# Finding the pressure that sets the mean nearest-neighbour distance of Ba2TiSnO6 (P4/mmm)

At what pressure does the mean nearest-neighbour distance of Ba2TiSnO6 (P4/mmm) reach 2.1544 Å, to within 0.0010 Å? We answer this with calculations using PET-MAD-S 1.6+D3(BJ) in UPET 0.3.1. Only the settings 0, 2, 4 and 6 GPa can be computed. Intermediate values are not available.

At 0 GPa the calculation gives 2.1629 Å. As the current value is too high and pressure usually brings the atoms closer together, the search moves to 2 GPa. This gives 2.1550 Å. This meets the target of 2.1544 Å within the tolerance, and the search ends after two runs.